Which strain along [11-20] under uniaxial stress brings the transverse strain of AlInS3 (P6_3/mmc) to -0.39 %, give or take 0.04 %? The answer comes from LDA calculations in CP2K 2026.2. No values are stored for settings other than -1, -0.5, +0.5 and +1 %.

The first run, at -1 %, gives 0.37 %.

The value so far is too high. Since a crystal that is stretched in one direction usually shrinks across it, the next run uses -0.5 %, which gives 0.19 %.

Following a straight line through the last two points, the target should be reached near +1.11 %. At +1 %, the closest available setting, the result is -0.38 %.

This is within the tolerance, so the search ends here.